Among 13 crystals that contain lead, the one with a band gap of 0.5 eV, within 0.1 eV, was sought by calculating one candidate after another with PBE in CP2K 2026.2.

Earlier calculations give the formation energy of every candidate, and these values are collected in the following table.

| candidate | structure | formation energy (eV/atom) |
|---|---|---|
| HfPbO3 | I4/m | −2.566 |
| PbAs2S4 | Pnma | −0.252 |
| In2Au3Pb | C2 | −0.044 |
| Pb2Br2O | Cmmm | −0.909 |
| HfPbSO2 | P4/mmm | −2.062 |
| CaHf2PbO6 | Amm2 | −3.002 |
| MoSnPbC | P3m1 | 0.933 |
| SrPb3Se2S2 | R-3m | −0.911 |
| SrZrHfPbO6 | Pm | −2.940 |
| HgPb2TeS2 | I4mm | −0.225 |
| TaSi2Ge2PbC2 | P2 | 0.490 |
| MgPbO2 | P4/nmm | −1.514 |
| SrZr3Pb2O9 | Amm2 | −2.738 |

For crystals that contain lead, previous results indicate that the band gap is mostly smaller when the formation energy is higher, and the search made use of this.

1. The search begins with MoSnPbC, which gives a band gap of 0.0 eV.
2. As the result falls short of the target, TaSi2Ge2PbC2, with a lower formation energy of 0.490 eV/atom, is calculated next and gives 0.0 eV.
3. To raise the value, the search moves to a lower formation energy and takes In2Au3Pb (−0.044 eV/atom), which gives 0.0 eV.
4. Being too low, the result leads to PbAs2S4, a candidate with a lower formation energy of −0.252 eV/atom. Its calculation gives 0.8 eV.
5. Being too high, the result leads to HgPb2TeS2, a candidate with a higher formation energy of −0.225 eV/atom. Its calculation gives 0.0 eV.

No untried candidate lies in the range where the search now points. The results so far, read together with the guiding rule, indicate a formation energy between −0.252 eV/atom and −0.225 eV/atom for the wanted crystal, and every candidate not yet computed lies outside it. The search therefore concludes here, with PbAs2S4 at 0.8 eV as the closest result.